Which strain along [1-100] under uniaxial stress brings the uniaxial stress of NbS (NiAs type) to 2.67 GPa, within 0.60 GPa? Calculations with HSE12, carried out in the unnamed plane-wave code, settle this. Only the settings -3, -1.5, +1.5 and +3 % can be computed.

We begin at −3 %. The result is −6.15 GPa. The current value is too low. Since more stretching needs more tensile stress, the setting should move accordingly. The next run uses −1.5 %. Its value is −3.06 GPa. By a linear estimate, the target lies at about +1.3 %. The closest setting we can use is +1.5 %, which gives 3.00 GPa. The tolerance is satisfied. The search therefore ends.